At which biaxial strain in the (001) plane does the mean nearest-neighbour distance of LuNiBi (half-Heusler) come to 2.7774 Å, within 0.0010 Å? PBE calculations in VASP were used to find out. Runs were possible only at -1.5, -1, -0.5 and 0 %.

Run one was done at 0 % and gave 2.7801 Å. Because stretching a crystal usually moves its atoms apart, and because the value so far was too high, the search continued with -0.5 %. This run gave 2.7735 Å. Between the neighbouring settings -0.5 % and 0 % the result crossed 2.7774 Å, but no available setting came within the tolerance. The best result was 2.7801 Å, from 0 %. A linear estimate placed the crossing near -0.20 %.